Which biaxial strain in the (001) plane gives Ba2CaAs2 (Cmc2_1) an effective hole mass of 0.53 mₑ? A deviation of up to 0.01 mₑ is accepted. The effective hole mass is calculated with PBEsol in the unnamed code. Runs are possible only at 0, +1.2, +2.4 and +3.6 %.

Start at 0 %. This gives 0.46 mₑ.

The value from the first run is too low. That run used an extreme setting, so every remaining setting lies on one side. We try +2.4 % next and get 0.53 mₑ. The target is 0.53 mₑ, and this result lies within the tolerance. We stop here.